Among 11 crystals that contain cadmium, one with a Debye temperature of 193.98 K is sought, within 8.00 K. The candidates are calculated one by one with MACE-MPA-0 in MACE. Below is the mean atomic mass of each candidate, known before the search.

\begin{tabular}{lr}
\hline
candidate & mean atomic mass (u) \\
\hline
CdCu2GeTe4 (Ama2) & 103 \\
ZrCdO3 (R32) & 50 \\
Cd2Bi2O7 (Fd-3m) & 69 \\
AlCdNO (Pmc2\_1) & 42 \\
Zn4Cd2Te3S3 (Cm) & 80 \\
CaBe6CdS8 (P-42m) & 29 \\
Mg2ZnCdS2O2 (Pm) & 40 \\
Cd3Ni2Pt2Sn3 (Pm) & 120 \\
Zn2Cd2GeSnO8 (Pmm2) & 48 \\
Zn3CdO4 (Cm) & 47 \\
CdSnAsP (R3m) & 84 \\
\hline
\end{tabular}

The choice of candidate relies on earlier results for crystals that contain cadmium. In those results, the Debye temperature is mostly lower where the mean atomic mass is higher.

The first crystal tried is CaBe6CdS8, with a Debye temperature of 370.86 K. The last result is too high. A higher mean atomic mass should help, so Zn4Cd2Te3S3 (80 u) is calculated. It gives 216.98 K. A straight line through the last two results puts the target at a mean atomic mass of about 88 u. Of the crystals left, CdSnAsP comes nearest, with 84 u. It gives 194.16 K. The result is within the tolerance of the target. This crystal is the answer, found after three runs.